Target for this search: a Debye temperature of 594.8 K, within 10.0 K, among 13 crystals of space group R-3 that contain oxygen. Candidates are calculated in turn with PET-OMat-S in UPET.

Each candidate comes with a known mean atomic mass, listed here.

\begin{tabular}{lr}
\hline
candidate & mean atomic mass (u) \\
\hline
MnCoC2O6 & 23.4 \\
AlFeBi2O6 & 59.7 \\
La2AlRuO6 & 50.2 \\
MgSnO3 & 38.2 \\
HfPdO3 & 66.6 \\
HfCoO3 & 57.1 \\
Li2TaSbO6 & 41.3 \\
CaPtB2O6 & 35.3 \\
Cu2WSnO6 & 52.6 \\
HfZnO3 & 58.4 \\
Ag2WSnO6 & 61.4 \\
Li8NbO6 & 16.3 \\
RbAlC2O6 & 23.2 \\
\hline
\end{tabular}

For crystals of space group R-3 that contain oxygen, earlier results indicate that Debye temperature mostly falls where mean atomic mass is higher. The search uses this to pick candidates. A first calculation on HfPdO3 yields 332.8 K. The value lies below the target. A candidate with a lower mean atomic mass is needed. MnCoC2O6, at 23.4 u, gives 556.4 K. Too low. Next is Li8NbO6, whose mean atomic mass of 16.3 u is lower, with a result of 591.7 K. After three runs, Li8NbO6 gives 591.7 K, which is close enough to 594.8 K.